**Finding a crystal with a wanted density among crystals that contain boron**

We calculate the density of 13 crystals that contain boron with MACE-MPA-0 in MACE, one candidate at a time, until one comes within 0.2 g/cm³ of 4.2 g/cm³. For every candidate the mean atomic mass is known in advance, as shown here.

```
candidate   structure  mean atomic mass (u)
AlB3As2N2        P3m1                    30
AlGa2BSb4          Cm                    83
NaLi7B4O10         P1                    12
GaInBN3          P3m1                    40
FeNiB2         P2_1/c                    34
InBSb2             Cm                    92
Sr2HgB2O6        R-3m                    45
Al2GaBN4           Cm                    24
TaVBe2B2        P-6m2                    45
ScCoBC           P4mm                    32
NbFeB           P-62m                    53
MnFeB8           P2/m                    20
FeNiB2         Pmc2_1                    34
```

Earlier results for crystals that contain boron show that those with a higher mean atomic mass mostly have a higher density. This guides which candidate to try next. First up is TaVBe2B2. The calculation gives a density of 8.1 g/cm³. That is too high, so we move to a crystal with a lower mean atomic mass: NaLi7B4O10, at 12 u. It gives 2.1 g/cm³. From the last two results, a linear estimate gives a mean atomic mass of about 24 u. Al2GaBN4, at 24 u, is the closest remaining candidate, and the calculation gives 4.0 g/cm³. So Al2GaBN4 is the crystal we were looking for, with a value of 4.0 g/cm³, found in three runs.